Which of 12 films that contain oxygen has an electron affinity of 2.5 eV, within 0.2 eV? The candidates were calculated one at a time with LDA in Quantum ESPRESSO to answer this. The calculations start from structures that had already been relaxed with PBE. For each candidate, the band gap is already known from previous calculations and is shown below.

```
candidate       crystal structure                     film  band gap (eV)
MgBeO2(11-20)                P3m1                    9.1 Å          3.530
SrCO3(010)                   Pnma                   10.3 Å          3.739
CaTa2O6(100)             P4_2/mnm                    9.8 Å          2.877
Ga2SiGeO7(010)                 Cm                   12.2 Å          1.853
Zn3CdO4(10-10)                  –  11 Å, Cd at the surface          0.331
GeO2(0001)                 P3_121                   11.6 Å          3.147
Zr5Se2O8(001)                   –  14 Å, Se at the surface          1.602
Al2O3(0001)                  R-3c                    4.4 Å          3.345
In2O3(0001)                  R-3c                    9.8 Å          1.230
Li2CO3(001)                  C2/c                   11.5 Å          5.013
BaCO3(11-20)                  R3m                    8.1 Å          3.839
Si4SO7(010)                     –    9 Å, S at the surface          0.905
```

Among films that contain oxygen, a larger band gap has mostly gone along with a smaller electron affinity in earlier results, which served as a guide in this search.

For Zn3CdO4(10-10), the first candidate, the calculated electron affinity is 5.1 eV. Since the result lies above the target, the next candidate has a larger band gap. It is CaTa2O6(100), at 2.877 eV, and it gives 5.0 eV. To bring the value down, the search moves to a larger band gap and takes Li2CO3(001) (5.013 eV), which gives 1.4 eV. Drawing a straight line through the last two points gives a band gap of roughly 4.360 eV for the target, and the nearest remaining candidate, BaCO3(11-20) (3.839 eV), yields 1.5 eV. As the result falls short of the target, GeO2(0001), with a smaller band gap of 3.147 eV, is calculated next and gives 5.5 eV. The two most recent results, joined by a straight line, point to a band gap near 3.666 eV, and SrCO3(010), with 3.739 eV the closest of those left, gives 2.6 eV. The value is close enough to 2.5 eV to identify this crystal as the one sought, after six runs.